Problem: find the biaxial strain in its plane for which the calculated ionisation energy of WMoTe4 (single layer) lies within 0.006 eV of 5.033 eV. Method: r2SCAN, in the unnamed plane-wave code. Only the following settings are available for runs: 0, +0.8, +1.6 and +2.4 %.

Starting at +2.4 %, we find 5.071 eV.

The result at the extreme setting exceeds the target, which leaves settings on a single side. Of these, +0.8 % is the next to run, and it returns 4.992 eV.

Drawing a straight line through the last two results, we expect the target near +1.63 %. We run at +1.6 %, the closest setting available, and obtain 5.030 eV.

That is within the tolerance, and the search is complete.